The aim was to find the pressure for which the mean nearest-neighbour distance of Nb2C (CdI2 type) equals 2.1780 Å to within 0.0010 Å. To this end, PBEsol calculations were run with GPAW. No runs can be carried out except at 0, 3, 6 and 12 GPa.

At 12 GPa, a value of 2.1522 Å was obtained in the first run. So far the result is too low. It is known that pressure usually brings the atoms closer together. Accordingly, 6 GPa is chosen as the next setting, and 2.1643 Å is obtained. The last two results, joined by a straight line, place the target at about -0.8 GPa. At 0 GPa, the nearest setting available, 2.1774 Å was obtained. The target of 2.1780 Å is thus met within the tolerance, and the search is ended after three runs.

The runs are summarized below in chronological order.

```
pressure (GPa)  mean nearest-neighbour distance (Å)
12                                           2.1522
6                                            2.1643
0                                            2.1774
```